We want to find the biaxial strain in the (0001) plane at which GaSe (R3m) has a minimum direct gap of 0.913 eV, give or take 0.080 eV. The runs use LDA in CP2K. Only the settings -3, -1.5, 0 and +1.5 % can be computed, and the search is restricted to these values.

We start at 0 % and obtain 0.723 eV. The result lies below the target, but a single run says nothing about the direction. A second run at −3 % gives 1.524 eV.

With the target between the values at −3 % and 0 %, we choose −1.5 % next and obtain 1.118 eV. The search ends without a match. The target of 0.913 eV falls between the results for −1.5 % and 0 %, which are neighbours among the available settings, yet both miss it by more than the tolerance. Of the two, 0 % comes closest at 0.723 eV. Interpolating linearly, the target would be reached at about −0.7 %.